We now ask which of 10 crystals of space group F-43m has a product of resistivity and mean free path of 9.180 ×10⁻¹⁶ Ω m², within 0.200 ×10⁻¹⁶ Ω m². The product of resistivity and mean free path is calculated with PBEsol in the unnamed code, one candidate at a time. From earlier calculations, the Fermi velocity of each candidate is already known. The values are listed below.

| candidate | mean Fermi velocity (×10⁵ m/s) |
|---|---|
| AlCu2Mo | 2.370 |
| TaRuWMo | 4.009 |
| NiCu2Pt | 2.241 |
| GaAgPtRu | 3.357 |
| CoCuAgMo | 1.908 |
| TaNb2W | 6.148 |
| NbWMo2 | 7.287 |
| AlNiCu2 | 8.105 |
| TaWMo2 | 7.455 |
| TiAgPtRu | 2.372 |

For crystals of space group F-43m, earlier results suggest a simple trend: the Fermi velocity and the product of resistivity and mean free path tend to move in opposite directions, so a higher Fermi velocity mostly means a smaller product of resistivity and mean free path. We let this trend guide the search. We begin with AlNiCu2, which gives 6.664 ×10⁻¹⁶ Ω m². The result is below the target. We therefore choose a candidate with a lower Fermi velocity, namely TaRuWMo at 4.009 ×10⁵ m/s, and obtain 9.231 ×10⁻¹⁶ Ω m². This crystal is the one we were looking for, so the search ends here.